**MoS2 (P6_3/mmc): adjusting strain along [11-20] under uniaxial stress to reach a chosen lattice thermal conductivity at 300 K**

Task for MoS2 (P6_3/mmc): tune the strain along [11-20] under uniaxial stress until the lattice thermal conductivity at 300 K hits 62.10 W/(m K), within 0.20 W/(m K). All runs use rev-vdW-DF2 in VASP. The only settings we can calculate are -1, 0, +1 and +2 %.

We begin with 0 %, which yields 60.91 W/(m K). Below target, direction unknown. Second run at +1 %: 59.50 W/(m K). We fit a straight line to the last two runs, which hits the target near -0.8 %. The run at -1 %, closest to that, gives 62.10 W/(m K). The value is close enough to 62.10 W/(m K), so the search closes after three runs.